A survey of crystals that contain tellurium for a target density

Which of 13 crystals that contain tellurium attains a density of 7.1 g/cm³, within a tolerance of 0.1 g/cm³? Candidates are calculated in turn, at the MACE-MPA-0 level in MACE.

The candidates, together with their mean atomic mass, already known, are set out below.

| candidate | mean atomic mass (u) |
|---|---|
| CdHg3Te2SeS (Cm) | 135.1 |
| Mg2ZnCdTe4 (Pm) | 92.1 |
| ZnTe (NiAs type) | 96.5 |
| GdTlTeSe (R3m) | 142.1 |
| P2Te2O (P4/nmm) | 66.6 |
| SrCa2Te3 (C2/c) | 91.8 |
| Sn4Te2SeS (C2/m) | 105.1 |
| Cd2HgTe3 (C222) | 134.7 |
| Li2Ga2TeS3 (C2) | 47.1 |
| Ge2BiSb3Te8 (C222) | 124.3 |
| Pb8Te6SeS (P-1) | 158.4 |
| GeTeS4 (Cmmm) | 54.7 |
| SnPbTe2 (P4/mmm) | 145.3 |

In earlier results for crystals that contain tellurium, the mean atomic masses and densities have mostly risen together, a higher mean atomic mass usually meaning a higher density. The selection follows this pattern.

1. Starting with Ge2BiSb3Te8, one obtains a density of 6.3 g/cm³.
2. The value lies below the target, and SnPbTe2, whose mean atomic mass of 145.3 u is higher, is tried next. The result is 7.1 g/cm³.

The result agrees with the target of 7.1 g/cm³ to within the tolerance, so this crystal is the one required.